The target is a band gap of 0.78 eV, with a tolerance of 0.05 eV. The candidates are 16 crystals that contain indium. The band gap comes from PBE calculations in CP2K 2026.2, one crystal at a time.

The formation energies of the candidates come from earlier calculations. They are as follows.

| candidate | structure | formation energy (eV/atom) |
|---|---|---|
| In2SbP | R-3m | -0.008 |
| AlGa4InAs6 | P3m1 | -0.341 |
| Ga3In4BN8 | Pm | -0.075 |
| GaIn4N5 | R-3m | 0.312 |
| YInN2 | I4_1/amd | -0.738 |
| YAlInN3 | I4mm | -0.701 |
| Al2InBi3 | P3m1 | 0.037 |
| Sc3AlInN5 | C2/m | -1.307 |
| GaIn3AsP3 | Amm2 | -0.294 |
| Al4GaIn2N7 | Imm2 | -0.796 |
| GaInNi2Cu2 | P-6m2 | -0.027 |
| LiInSe2 | I-42d | -0.887 |
| InAlSb2 | F-43m | -0.145 |
| Li2InPb | I4/mmm | -0.277 |
| In5AsP4 | Imm2 | -0.255 |
| ScGaInAs3 | I4mm | -0.421 |

The choice is guided by earlier results for crystals that contain indium. In these, a higher formation energy mostly comes with a smaller band gap. The search starts with Sc3AlInN5. The result is 1.13 eV. The result is above the target. The next candidate should have a higher formation energy. LiInSe2, at -0.887 eV/atom, gives 1.50 eV. The run for LiInSe2 went the wrong way. The formation energy evidently does not settle the outcome by itself. Since the value exceeds the target, the search turns to a crystal with a higher formation energy, namely AlGa4InAs6 (-0.341 eV/atom). The result is 0.00 eV. The last two points, joined by a straight line, reach the target near a formation energy of -0.625 eV/atom. YAlInN3 is the nearest candidate left (-0.701 eV/atom). It gives 0.80 eV. This crystal is the one sought. The search ends.